**Finding a prescribed surface energy within films with (010) faces**

Which of 8 films with (010) faces has a surface energy of 0.69 J/m², to within 0.03 J/m²? To answer this, the surface energy is calculated for one candidate at a time, with PBE in SIESTA 5.4.2.

Earlier calculations give the mean nearest-neighbour distance for every candidate, as set out in the following table.

<table>
<tr><th>candidate</th><th>crystal structure</th><th>film</th><th>mean nearest-neighbour distance (Å)</th></tr>
<tr><td>PtIrO4(010)</td><td>Cmmm</td><td>6.5 Å</td><td>1.984</td></tr>
<tr><td>Ba2CuO3(010)</td><td>Immm</td><td>8.2 Å</td><td>2.175</td></tr>
<tr><td>Ti2SO(010)</td><td>Imm2</td><td>12.2 Å</td><td>2.126</td></tr>
<tr><td>TiIrSi2(010)</td><td>P2_1/m</td><td>6.0 Å</td><td>2.435</td></tr>
<tr><td>Nb2SnS(010)</td><td>Imm2</td><td>7.1 Å</td><td>2.576</td></tr>
<tr><td>WMo(010)</td><td>Cmmm</td><td>6.7 Å</td><td>2.690</td></tr>
<tr><td>Ta2O5(010)</td><td>Cmmm</td><td>6.5 Å</td><td>1.937</td></tr>
<tr><td>ScInN2(010)</td><td>Pmmn</td><td>6.9 Å</td><td>2.262</td></tr>
</table>

The choice is guided by earlier results for films with (010) faces, in which those with a larger mean nearest-neighbour distance mostly have a higher surface energy as well.

The search begins with Ti2SO(010), for which the calculation gives 1.09 J/m². The result is above the target. We therefore move to a smaller mean nearest-neighbour distance and take PtIrO4(010) (1.984 Å), which gives 1.33 J/m². With PtIrO4(010) the value moved in the wrong direction, which shows that mean nearest-neighbour distance does not decide everything. The search continues. As the result lies above the target, the next choice is Ta2O5(010), with a smaller mean nearest-neighbour distance of 1.937 Å. It gives 0.70 J/m². At 0.70 J/m², the result for Ta2O5(010) is close enough to 0.69 J/m², and three runs were needed to find it.